Tuning the Fermi velocity of InPd2Ge (C222) by pressure

Exercise: at which pressure does the Fermi velocity of InPd2Ge (C222) reach 6.18 ×10⁵ m/s, within 0.02 ×10⁵ m/s? Calculations with SCAN in VASP 6.6.1 answer this. All crystal structures had first been relaxed with r2SCAN. Only the settings 0, 2.5, 5, 7.5 and 10 GPa can be used for runs.

We begin at 0 GPa and obtain 5.91 ×10⁵ m/s. Too low already at the end setting: this leaves only the settings on one side. Trying 2.5 GPa next gives 6.01 ×10⁵ m/s. A linear estimate gives about 6.8 GPa. The nearest setting that can be run is 7.5 GPa. It gives 6.19 ×10⁵ m/s. Close enough to 6.18 ×10⁵ m/s, within the tolerance. Done.